At which pressure does the mean nearest-neighbour distance of Y2MgO4 (I4/mmm) reach 2.0396 Å, within 0.0020 Å? We answer this with PET-OMat-S calculations in UPET. Keep in mind that runs are possible only at 0, 2, 4 and 8 GPa.

The starting run at 0 GPa comes out at 2.0437 Å. So far the result is too high. We know that pressure usually brings the atoms closer together, and this tells us which side to move to. The next setting is 2 GPa, and it gives 2.0361 Å. The settings 0 GPa and 2 GPa are neighbours, and 2.0396 Å lies between their results. Since neither is close enough, we report 2 GPa as the nearest, with 2.0361 Å. A straight line between the two results would give 2.0396 Å at about 1.1 GPa.